Which of 13 crystals that contain tantalum has a formation energy of -0.7463 eV/atom, within 0.0300 eV/atom? I calculated the formation energy for one candidate at a time, using PET-OMat-S in UPET.

Previous calculations provide the mean nearest-neighbour distance for all candidates, as follows:

```
candidate          mean nearest-neighbour distance (Å)
TiTaC2 (Fd-3m)                                  2.2012
TaAsP (C2/m)                                    2.5684
TaNbSe5 (Amm2)                                  2.5094
TaWSi3Ge (Amm2)                                 2.6698
HfTa3CN3 (Amm2)                                 2.1982
ZrTi2TaVN5 (Imm2)                               2.1418
TaNbMoC2 (R3m)                                  2.1609
TiTa5C6 (P-3m1)                                 2.2247
Ta4RuN5 (P-6m2)                                 2.1956
TaAlCoRu (Pmmm)                                 2.6274
Ta6AlGa (Pm-3)                                  2.6688
TaVNi6 (P2_1/m)                                 2.4934
TaNbW2Si8 (Cmm2)                                2.6481
```

The choice of candidates rests on earlier results for crystals that contain tantalum: those with a larger mean nearest-neighbour distance mostly have a higher formation energy.

For HfTa3CN3, the first candidate, the result is -1.1019 eV/atom. Too low. I moved to a larger mean nearest-neighbour distance with TaVNi6 (2.4934 Å), which gives -0.2912 eV/atom. Since the value is too high, the next choice is TiTaC2, whose mean nearest-neighbour distance is smaller at 2.2012 Å. The result is -0.8190 eV/atom. The linear estimate from the last two results is a mean nearest-neighbour distance of about 2.2414 Å. The closest remaining candidate is TiTa5C6, at 2.2247 Å, giving -0.6990 eV/atom. After four runs, I have stopped the search with nothing found. The results and the search rule put the mean nearest-neighbour distance of the wanted crystal between 2.2012 Å and 2.2247 Å, with -0.7463 eV/atom as the aim, but no candidate left untried lies in that interval. The closest was TiTa5C6, with -0.6990 eV/atom.